The share of Te replaced by Se at which ZnCdTe2 (P-4m2) reaches a given mean nearest-neighbour distance

The question here is what share of Te replaced by Se brings the mean nearest-neighbour distance of ZnCdTe2 (P-4m2) to 2.5904 Å, within 0.0080 Å. Runs with Stillinger-Weber in LAMMPS are used to find it. Calculations exist at 0, 25, 50, 75 and 100 %. Settings in between were not run.

The search starts at 0 %, where the result is 2.6936 Å. The search started at one end of the available settings. That first value is too high, so the remaining candidates all lie on one side, and 25 % comes next. Its result is 2.5906 Å. This is within the tolerance, and the search ends after two runs.